Which of 13 films with (11-20) faces has an ionisation energy of 5.51 eV, within 0.10 eV? We calculate the ionisation energy with TPSS in VASP, one candidate at a time. Before these calculations, the crystal structures had been relaxed with a different method, PBEsol. Earlier calculations give the band gap for every candidate, as shown in the following table.

| candidate | crystal structure | film | band gap (eV) |
|---|---|---|---|
| Cd3TeSe2(11-20) | P3m1 | 6.6 Å | 1.643 |
| Al3AsP2(11-20) | P3m1 | 9.8 Å | 0.938 |
| RbKPtC2(11-20) | – | 10 Å, Rb at the surface | 0.773 |
| AlGaIn3As5(11-20) | R3m | 8.4 Å | 1.157 |
| GaIn4Sb2P3(11-20) | R3m | 6.4 Å | 0.413 |
| InGaZnO4(11-20) | R3m | 8.3 Å | 1.545 |
| AlGaO3(11-20) | R3m | 7.7 Å | 2.333 |
| GeSe(11-20) | R3m | 15.7 Å | 0.597 |
| MgZn3Se2S2(11-20) | P3m1 | 9.8 Å | 2.532 |
| Zn2SeS(11-20) | R3m | 5.8 Å | 2.253 |
| KNaPtC2(11-20) | – | 10 Å, Na at the surface | 0.312 |
| Al2PN(11-20) | R3m | 6.9 Å | 1.547 |
| GaAlP2(11-20) | P3m1 | 3.8 Å | 2.192 |

Among films with (11-20) faces, earlier results show that the ionisation energy is mostly higher when the band gap is larger. This guides our choice of candidate.

First up is MgZn3Se2S2(11-20), for which we obtain 5.87 eV.

We are above the target, so we go to AlGaO3(11-20), whose band gap of 2.333 eV is smaller. This gives 6.75 eV.

For AlGaO3(11-20) the value went the wrong way, which the rule of thumb did not predict. This shows the band gap is only part of the story, and the search continues. To bring the value down toward the target, we try Cd3TeSe2(11-20), with a smaller band gap of 1.643 eV. The result is 5.48 eV.

This lies within the tolerance, so the search ends with this crystal.